Among 11 crystals that contain gallium, which one has a bulk modulus of 169 GPa to within 5 GPa? We calculate the bulk modulus with r2SCAN in the unnamed plane-wave code, taking one candidate at a time.

The table below lists the formation energy of each candidate, as known from earlier calculations.

| candidate | structure | formation energy (eV/atom) |
|---|---|---|
| Ga2CdO4 | I-4 | -1.7898 |
| AlGaAg2Se4 | I-4 | -0.6408 |
| ScAlGa2O6 | R3 | -2.7901 |
| GaIn2N3 | P3m1 | -0.2100 |
| AlGa3Bi3As | Pmm2 | -0.1037 |
| Ga5AsP3N | Imm2 | -0.3871 |
| GaIn2Sb2As | Imm2 | -0.2612 |
| AlGa3B2P6 | Cm | -0.3651 |
| Ga2In2SbP3 | Cmm2 | -0.3178 |
| HfZn3Ga3 | R-3m | -0.1926 |
| AlGaAg2O4 | R-3m | -1.7957 |

Among crystals that contain gallium, a higher formation energy mostly goes with a lower bulk modulus, as earlier results show. This tells us which candidates to try first.

The first candidate is AlGa3Bi3As. Its bulk modulus is 49 GPa. Too low. Following the rule of thumb, we move to a lower formation energy and calculate AlGaAg2O4 (-1.7957 eV/atom), which gives 167 GPa. This crystal therefore meets the target of 169 GPa within the tolerance, and the search ends after two runs.